# Which biaxial strain in the (001) plane gives MnFeCoNi5 (Pmm2) the volume per atom I want

I wanted the biaxial strain in the (001) plane at which MnFeCoNi5 (Pmm2) has a volume per atom of 11.51 Å³, to within 0.02 Å³. To find it, I ran MEAM in LAMMPS. I have 0, +1.2, +2.4 and +3.6 % to choose from when setting up runs, and nothing in between.

I started at +3.6 %, which gives 11.61 Å³. The result so far is too high. Since stretching a crystal usually gives it more volume, I moved to +1.2 %, which gives 11.39 Å³. A straight line through the last two runs reaches the target at about +2.5 %. The nearest setting available is +2.4 %, which gives 11.50 Å³. This meets the target of 11.51 Å³ within the tolerance, and I stopped after three runs.